Finding the strain along [1-100] under uniaxial stress at which GaAlN2 (P3m1) reaches a target band gap

Calculations with HSE06@PBE in GPAW are used to find the strain along [1-100] under uniaxial stress that brings the band gap of GaAlN2 (P3m1) to 3.63 eV, within 0.01 eV. The geometries come from an earlier relaxation with PBE. Calculations can be done at 0, +1.2, +2.4 and +3.6 % and at no other setting.

The first value, obtained at 0 %, is 3.89 eV.

A value that is too high at the outermost setting leaves a single direction open. The search therefore continues with +2.4 % and obtains 3.72 eV.

A linear estimate from the last two runs puts the target at about +3.7 %. The nearest available setting, +3.6 %, gives 3.63 eV.

This is within the tolerance, and the search ends.